### Search over biaxial strain in its plane for a target film height of ReMoS4 (single layer)

This section finds the biaxial strain in its plane giving ReMoS4 (single layer) a film height of 3.00 Å, within 0.01 Å, using r2SCAN calculations in GPAW 26.7.0. Runs exist for 0, +1.5, +3 and +4.5 % only. Other settings are not covered.

Run 1: 0 %, result 3.19 Å. After the first run, at a boundary setting, the value exceeded the target. The search continues on the one remaining side with +3 %, which yields 3.04 Å. A linear estimate based on the last two runs gives +3.8 %. The closest available setting is +4.5 %. It yields 2.99 Å. That lies within the tolerance, so no further runs are made.